Here we search 10 crystals that contain selenium for a band gap of 0.968 eV. The tolerance is 0.040 eV. We calculate one candidate after the other with SCAN in VASP. We did not relax the structures with the same method. That step was done with r2SCAN. Each candidate comes with a known mean atomic mass, listed here:

```
candidate           mean atomic mass (u)
Zn4BeSe5 (I-4)                        67
Mg6Te5Se (Cmmm)                       72
InTlSe2 (I4/mcm)                     119
AlGaCu2Te2Se2 (C2)                    80
Al2CuAsSe2 (I-4m2)                    58
Cd5TeSe2S2 (I-4m2)                    91
GePb3Se4 (P4/mmm)                    126
GeSn3Se4 (P4/mmm)                     93
Cd2TeSe (R-3m)                       108
ZrTiSe4 (P-4m2)                       76
```

Earlier results for crystals that contain selenium show that those with a higher mean atomic mass mostly have a smaller band gap. We use this to guide the choice. Our first calculation is for Zn4BeSe5. It gives 2.265 eV. That is too high. So next we pick a crystal with a higher mean atomic mass: Cd2TeSe, at 108 u. It gives 0.000 eV. Using a straight line through the last two results, we aim for a mean atomic mass near 90 u. The best match left is Cd5TeSe2S2, at 91 u. It gives 0.797 eV. This is too low, so we go to a crystal with a lower mean atomic mass. That is AlGaCu2Te2Se2, with 80 u. Its result is 0.723 eV. The rule of thumb fails for AlGaCu2Te2Se2. Its result is further from the target. Other things matter besides the mean atomic mass. We go on. We are below the target. So we look for a lower mean atomic mass. Mg6Te5Se, at 72 u, gives 0.992 eV. That is close enough to 0.968 eV. This crystal is the one we wanted.